The aim is to find the strain along [0001] under uniaxial stress at which the volume per atom of TiSi6C7 (R3m) reaches 11.22 Å³, to within 0.01 Å³. This is determined from calculations with GFN1-xTB in tblite. The settings open to calculation are limited to -1.5, -0.75, 0, +0.75 and +1.5 %.

The initial calculation, at 0 %, returns 11.27 Å³.

At this stage the result is too high. It is known that stretching a crystal usually gives it more volume, so the search moved to -0.75 %, which gave 11.22 Å³.

The result is within the tolerance, and no further runs are needed.